The biaxial strain in the (110) plane required for the maximum zone-centre phonon frequency without LO shift of ZrSiS (P4/nmm) to reach 367 cm⁻¹, within a tolerance of 3 cm⁻¹, is located by a series of r2SCAN runs in VASP. Runs could be performed at -3, -2, -1 and 0 % only.

The search is started at −2 %, where 390 cm⁻¹ is obtained. This exceeds the target, and with only one run available the direction of change is unknown. A run at −3 % gives 416 cm⁻¹. A straight line through the last two runs reaches the target at about −1.1 %. The nearest available setting, −1 %, gives 366 cm⁻¹. This result is within the tolerance, so the search was concluded.